This section determines the biaxial strain in the (001) plane that brings the volume per atom of ZnCuAs (half-Heusler) to 16.294 Å³, to within 0.020 Å³, using PBEsol as implemented in GPAW. Calculations are available only at the settings -2, -1, 0, +1 and +2 %.

At 0 %, the first calculation yields 16.396 Å³. It is established that stretching a crystal usually gives it more volume. Since the value so far is too high, the search moved to -2 %, where the calculation gave 16.258 Å³. The target lies between the results at -2 % and 0 %, so the next run is made at -1 %, between the two. It gives 16.336 Å³. No available setting meets the tolerance. The settings -2 % and -1 % are neighbours, and the target of 16.294 Å³ lies between their results, but neither result is close enough. The closer of the two is -2 %, with 16.258 Å³. A straight line between the two results reaches the target at about -1.5 %.